**Young's modulus across crystals that contain nitrogen: search for a target value**

Among 12 crystals that contain nitrogen, we look for one whose Young's modulus equals 75.8 GPa, within 10.0 GPa, calculating one candidate after another with MACE-MPA-0 in MACE. Earlier calculations provide the following values of the formation energy for the candidates.

```
candidate            formation energy (eV/atom)
Zr2HfN3 (C2/m)                           -1.777
GaIn5As4N2 (P1)                          -0.103
NaLi3Nb4N8 (R-3m)                        -0.852
TiMoCN (Pm)                              -0.780
LuAl2N3 (Immm)                           -1.321
Ta4BrN (P4mm)                            -0.316
W2MoN3 (I4/mmm)                          -0.144
TiTaWN3 (P-62m)                          -0.899
TaNb3N4 (Cm)                             -0.989
NbN (WC type)                            -1.087
VCrWN3 (P3m1)                            -0.572
Cs2Mg3SeN2 (P6/mmm)                      -0.229
```

Earlier results for crystals that contain nitrogen show that those with a higher formation energy mostly have a lower Young's modulus. This guides the choice of the next candidate.

A calculation on W2MoN3 opens the search and returns 248.4 GPa. Since the value is too high, the next choice is GaIn5As4N2, with a higher formation energy of -0.103 eV/atom. The calculation returns 70.3 GPa. This crystal matches the target of 75.8 GPa, so no further candidate is needed.